**Adjusting biaxial strain in the (0001) plane to reach a target volume per atom for SiGe2Sn (R3m)**

The aim is to find the biaxial strain in the (0001) plane at which the volume per atom of SiGe2Sn (R3m) reaches 23.628 Å³, within 0.060 Å³. This is determined with LDA calculations in CP2K. Runs are available at -0.8, 0, +0.8 and +1.6 % and at no intermediate or further settings.

A first run at 0 % results in 23.791 Å³.

The result so far is too high. Since stretching a crystal usually gives it more volume, the next run used -0.8 %, which gave 23.489 Å³.

The target of 23.628 Å³ lies between the results for -0.8 % and 0 %, which are neighbouring settings, but neither result is within the tolerance. The closest is -0.8 %, with 23.489 Å³. A straight line between the two results reaches the target at about -0.43 %.